### Finding the pressure that gives CaCrO4 (I4_1/amd) the lattice parameter a we want

Here is how I looked for the pressure that brings the lattice parameter a of CaCrO4 (I4_1/amd) to 7.1353 Å, within 0.0100 Å. All runs used PBEsol in Quantum ESPRESSO 7.5. Runs are possible at 0, 2.5, 5 and 10 GPa and at no setting in between.

The first run, at 0 GPa, gave 7.2232 Å. With the current value too high, and given that pressure usually shortens the lattice parameters, the sensible next step was 5 GPa. It produced 7.0701 Å. A straight line through the last two runs reaches the target at about 2.9 GPa. The nearest setting available is 2.5 GPa, which gave 7.1378 Å. Since that falls inside the tolerance, no further runs were needed. In total it took three runs.